### Finding the biaxial strain in the (001) plane at which K2AuAs (Cmcm) attains a chosen in-plane stress

Using PBEsol in VASP 6.6.1, I searched for the biaxial strain in the (001) plane at which the calculated in-plane stress of K2AuAs (Cmcm) equals 0.451 GPa to within 0.100 GPa. Calculations can be carried out only at the following settings: -2, -1, +1 and +2 %.

I started the search at -2 %, which gave -1.052 GPa. Given that more stretching needs more tensile stress, and that the value so far was too low, the appropriate next setting was +1 %. At this setting I found 0.463 GPa. This lies within the tolerance around the target of 0.451 GPa, so I ended the search after two runs. If I interpolate between the runs, I obtain about +0.98 % as the setting giving exactly 0.451 GPa.